**Finding the wanted Fermi velocity among crystals of space group Cmmm**

The task is to find, among 13 crystals of space group Cmmm, a crystal with a Fermi velocity of 12.0 ×10⁵ m/s, to within 0.2 ×10⁵ m/s. Each candidate is calculated separately with LDA in GPAW.

For each candidate the mean nearest-neighbour distance is already known from previous calculations, as shown below.

```
candidate	mean nearest-neighbour distance (Å)
Ag3Au	2.840
PdPt3	2.735
RuW	2.602
NbSi	2.568
TaSi	2.563
TaMo	2.715
CuPt3	2.687
VSi	2.447
VMo	2.580
Ag3Pd	2.788
WMo3	2.694
NbW	2.746
LiAg3	2.790
```

The search is guided by earlier results for crystals of space group Cmmm: where the mean nearest-neighbour distance is larger, the Fermi velocity is mostly higher too. The first candidate is Ag3Pd. Its Fermi velocity comes out as 8.8 ×10⁵ m/s. The result falls short of the target. We pick a crystal with a larger mean nearest-neighbour distance, Ag3Au at 2.840 Å, and obtain 12.1 ×10⁵ m/s. With this result the target of 12.0 ×10⁵ m/s is met, and the search among the crystals is complete.